## GaBiO3 (C2/m): strain along [001] under uniaxial stress required for a given volume per atom

Calculations with PET-OMat-S in UPET are used to find the strain along [001] under uniaxial stress at which the volume per atom of GaBiO3 (C2/m) equals 13.750 Å³ to within 0.008 Å³. The available settings are limited to -0.8, 0, +0.8 and +1.6 %, and no runs are possible in between.

The initial calculation is made at 0 % and returns 13.806 Å³.

The result so far is too high, and stretching a crystal usually gives it more volume. On that basis the search continues with -0.8 %, which returns 13.751 Å³.

That meets the target of 13.750 Å³ within the set tolerance, so no further runs are needed.